At which biaxial strain in the (0001) plane does the volume per atom of Bi2Te3 (R-3m) reach 33.20 Å³, within 0.05 Å³? Calculations with PBE+D3(BJ) in GPAW 26.7.0 answer this. Calculations can be run only at the settings -1.6, -0.8, 0, +0.8 and +1.6 %, so the answer has to be taken from among these values.

At +1.6 %, the first run yields 33.90 Å³. It is known that stretching a crystal usually gives it more volume. As the value obtained so far is too high, the search moves to 0 %, and the result there is 33.43 Å³. Drawing a straight line through the two latest points puts the target at roughly −0.78 %. At −0.8 %, the nearest available setting, the result is 33.19 Å³. The target, 33.20 Å³, is reached within the tolerance, so the search ends.

The runs described so far are gathered below, listed in the order in which they were performed.

```
strain (%)  volume per atom (Å³)
1.6                        33.90
0                          33.43
−0.8                       33.19
```